I wanted to know at which biaxial strain in the (11-20) plane the in-plane stress of Ba2ZrVS6 (P-3m1) would come to 0.7 GPa, within 0.1 GPa. This was worked out with CHGNet 0.3.0 calculations in the chgnet package. Runs were possible only at the settings -1.5, -0.75, +0.75 and +1.5 %, so the calculations were limited to these values.

I started at −0.75 %, which gave −0.4 GPa. At this point the value was too low. From physics, more stretching needs more tensile stress. Following this, +0.75 % was run next and gave 0.4 GPa. A linear estimate based on the last two runs gave about +1.31 %. The run at the nearest available setting, +1.5 %, gave 0.7 GPa. This was within the tolerance of the target, so the search ended.